We seek the biaxial strain in the (001) plane at which ScGa3O6 (Cm) has a band gap of 3.02 eV, to within 0.01 eV, and we use PBEsol in Quantum ESPRESSO to find it. Our calculations admit no settings other than -3.6, -2.4, -1.2 and 0 %.

The search opens with a run at 0 %. It yields 2.73 eV. An extreme setting starts the search, and its result falls short of the target. This leaves candidates on one side only. Among them, −1.2 % comes next and gives 2.86 eV.

A straight line through the last two runs reaches the target at about −2.7 %. The nearest available setting is −2.4 %, and it gives 2.95 eV. A straight line through the two latest runs meets the target near −3.3 %. The closest setting on offer is −3.6 %. It returns 3.02 eV. This meets the target 3.02 eV within the tolerance and ends the search after four runs.

The following table lists every run described above, in the order in which it was made.

\begin{tabular}{lr}
\hline
strain (\%) & band gap (eV) \\
\hline
0 & 2.73 \\
-1.2 & 2.86 \\
-2.4 & 2.95 \\
-3.6 & 3.02 \\
\hline
\end{tabular}